**Setting the mean nearest-neighbour distance of NaBiS2 (R-3m) through the biaxial strain in the (0001) plane**

Search over biaxial strain in the (0001) plane for NaBiS2 (R-3m), target mean nearest-neighbour distance 2.863 Å within 0.001 Å, using PBE in GPAW. Only -1.5, -1, -0.5 and 0 % are available as settings.

Beginning at −0.5 %: 2.872 Å. Because stretching a crystal usually moves its atoms apart and the current value is too high, −1.5 % is tried next. It gives 2.862 Å. This lies within tolerance. No further runs are needed. For exactly 2.863 Å, interpolation between runs gives about −1.400 %.